# Adjusting biaxial strain in its plane to reach a set electron affinity in SnSeS (single layer)

For SnSeS (single layer), the biaxial strain in its plane was sought at which the electron affinity equalled 5.347 eV to within 0.009 eV. The runs used PBEsol in VASP. The set of settings at which runs could be made was restricted to 0, +1, +2 and +3 %.

Starting at 0 %, the calculated value was 5.321 eV. The first run sat at one end of the range of settings and fell short of the target. With settings left on one side only, +1 % was chosen next. It gave 5.367 eV. The target of 5.347 eV fell between the results of 0 % and +1 %, two neighbouring settings, and neither result was within the tolerance. The search therefore ended without a match. Of the two, +1 % came closest, with 5.367 eV. Interpolating linearly between the two results gave an estimate of about +0.6 % for the target.